The task was to determine the biaxial strain in the (001) plane that brings the volume per atom of Mg3ZnS4 (Pm-3m) to 16.40 Å³ within 0.03 Å³. I used PET-OMAD-S+D3(BJ) in UPET for this. Runs are possible only at the following settings: -2.25, -1.5, -0.75 and 0 %.

A first run at −1.5 % gave a value of 16.04 Å³. It is known that stretching a crystal usually gives it more volume. As the value was too low, the next run used −0.75 %, and the result was 16.22 Å³. On a straight line through the two latest runs, the target falls at about 0.00 %. The run at 0 %, the closest available, gave 16.39 Å³. As this is within the tolerance, no further runs were needed. The search took three runs in total.